Tuning the band gap of BaHfAl2O6 (R32) by pressure

Goal: find the pressure at which the band gap of BaHfAl2O6 (R32) equals 3.12 eV to within 0.01 eV. Method: PBE calculations in VASP. For this question, the set of allowed settings is fixed: 0, 3, 6 and 12 GPa.

Run 1 is at 3 GPa and gives 3.18 eV. The result is too high, and one point does not give a direction. A second run at 0 GPa gives 3.13 eV. The value is close enough to the target of 3.12 eV, so no further run is needed.